**Matching a wanted elastic constant C44 within crystals that contain lanthanum**

The aim is to find, among 9 crystals that contain lanthanum, a crystal with an elastic constant C44 of 34.5 GPa, accepted within 2.0 GPa. Each candidate is calculated separately with PBE, using VASP 6.6.1. Before the search begins, the mean nearest-neighbour distance of each candidate is taken from earlier calculations and listed in the table that follows.

| candidate | structure | mean nearest-neighbour distance (Å) |
|---|---|---|
| LaAs | rock salt | 3.096 |
| LaSb2As3 | P-6m2 | 2.962 |
| NaLaTi2O6 | Fm-3m | 2.111 |
| La3AlC | Pm-3m | 2.817 |
| LaOF | R-3m | 2.465 |
| NaLaHf2O6 | P4/mmm | 2.209 |
| La3InSi | Pm-3m | 3.085 |
| La3AlB | Pm-3m | 2.865 |
| Cs2LaAgCl6 | Fm-3m | 2.999 |

The choice of candidates is guided by earlier results for crystals that contain lanthanum: there, a larger mean nearest-neighbour distance mostly comes with a lower elastic constant C44.

The first candidate is La3AlB, with a calculated elastic constant C44 of 23.6 GPa. Since the value is too low, a candidate with a smaller mean nearest-neighbour distance is chosen next. This is LaOF, whose mean nearest-neighbour distance is 2.465 Å, and its result is 53.6 GPa. By a straight line through the two latest results, the target lies near a mean nearest-neighbour distance of 2.720 Å. So next is La3AlC, at 2.817 Å: 33.7 GPa. The search is complete after three runs, because this crystal matches the target within the tolerance.